### Matching a set mean nearest-neighbour distance within crystals of space group R-3m

To find which of 14 crystals of space group R-3m reaches a mean nearest-neighbour distance of 2.2388 Å within 0.0500 Å, the mean nearest-neighbour distance is calculated for one candidate after another with PBEsol in VASP. Known values of mean atomic mass for the candidates:

```
candidate   mean atomic mass (u)
Lu2ZrB6                     56.2
Hg                         200.6
YSc2Ga2N5                   38.8
SiGe5N8                     35.9
CoRuMo4                     90.6
Li2Ni3SbO8                  31.4
Al2Ni2Ag                    55.8
CoNi2Ru                     69.3
TiNbCo4                     62.8
LiGaS2                      35.2
Pb2TeSe                    155.2
Li4TaCo3O8                  32.1
Mg3ZnSe4                    56.8
AlSbN2                      44.2
```

Among crystals of space group R-3m, a higher mean atomic mass mostly goes with a larger mean nearest-neighbour distance, according to earlier results. The search uses this.

Starting with CoRuMo4 gives a mean nearest-neighbour distance of 2.4698 Å. Since the value is above the target, a candidate with a lower mean atomic mass follows: TiNbCo4, at 62.8 u. Result: 2.4349 Å. This is too high, so the next candidate has a lower mean atomic mass: YSc2Ga2N5, with 38.8 u. It gives 2.2091 Å. It matches the target of 2.2388 Å. Search complete after three runs.